We search 15 crystals of space group P4/mmm that contain oxygen for a bulk modulus of 132.4 GPa, within 5.0 GPa. Each candidate needs its own calculation. These use r2SCAN in VASP.

Earlier calculations give the formation energy of every candidate. These values are listed below.

| candidate | formation energy (eV/atom) |
|---|---|
| Ba2ZrTiO6 | -3.5430 |
| Ca6SiGeO2 | -1.6939 |
| BaCaZr2O6 | -3.5540 |
| BaZr2PbO6 | -3.1814 |
| SrMgO2 | -2.6117 |
| SrCaO2 | -3.0770 |
| BaTaNO2 | -2.6194 |
| Ba6SiGeO2 | -1.4405 |
| Mg3ZnO4 | -2.6707 |
| KLaHf2O6 | -3.6487 |
| BaPbO2 | -1.9285 |
| BaSrHf2O6 | -3.7367 |
| CaCdO2 | -2.2705 |
| SrAuO2 | -1.6196 |
| KLaZr2O6 | -3.5374 |

The choice is guided by earlier results for crystals of space group P4/mmm that contain oxygen. In those, the formation energy and the bulk modulus mostly move in opposite directions. A higher formation energy therefore points to a lower bulk modulus. First comes KLaHf2O6. The calculated bulk modulus is 183.4 GPa. The last result is too high. We therefore try Mg3ZnO4, whose formation energy of -2.6707 eV/atom is higher. This gives 175.7 GPa. The result is above the target. The next candidate should have a higher formation energy. We take BaPbO2, whose formation energy is -1.9285 eV/atom. It gives 87.6 GPa. The last two results give a linear estimate. The target should lie at a formation energy of about -2.3059 eV/atom. Among those left, CaCdO2 is closest at -2.2705 eV/atom. It yields 130.6 GPa. This is the crystal we were looking for. The search stops here.